Among 11 crystals that contain selenium, one with a band gap of 2.0 eV within 0.1 eV is sought. Candidates are calculated one after another using PBEsol in SIESTA. The formation energy of every candidate is known from earlier calculations and is given in the following table.

```
candidate    structure  formation energy (eV/atom)
CoNiSe3            R-3                      −0.218
Hg2SeS           I-42d                      −0.343
ZnCdSe2         P6_3mc                      −0.550
BaSe         rock salt                      −2.205
Tl8Te3SeS4        Cmm2                      −0.223
ZnAlGaSe4          I-4                      −0.703
Sn2SeS3           R-3m                      −0.437
PtGe4Te3Se2         Cm                      −0.116
HgPb2SeS2        P-3m1                      −0.492
Cd5Te4Se           R3m                      −0.354
Zn4PbSeS4          R3m                      −0.627
```

In earlier work on crystals that contain selenium, crystals with a higher formation energy were mostly found to have a smaller band gap. The search uses this tendency to select candidates.

Calculated first, PtGe4Te3Se2 has a band gap of 0.0 eV.

Since the result is too low, ZnAlGaSe4 is chosen next for its lower formation energy (−0.703 eV/atom). Its calculation yields 2.0 eV.

This crystal thus meets the target of 2.0 eV within the tolerance and ends the search after two runs.